Setting the strain normal to the plane of MgCdPI (P3m1) by varying the biaxial strain in the (0001) plane

Using PBE+D3(BJ) in the unnamed code, we search for the biaxial strain in the (0001) plane at which the strain normal to the plane of MgCdPI (P3m1) equals −0.24 %, give or take 0.05 %. Since calculations could be done at -1, -0.5, +0.5 and +1 % only, the question must be answered among these values.

We begin at −1 % and obtain 0.53 %. Because a crystal that is stretched in a plane usually gets thinner across it and the current value is too high, the search moves to −0.5 %. The result there is 0.26 %. Fitting a straight line to the last two runs puts the target at about +0.43 %. We take +0.5 %, as close as we can get, and find −0.27 %. Since this is within the tolerance of the target value, the search is complete after three runs.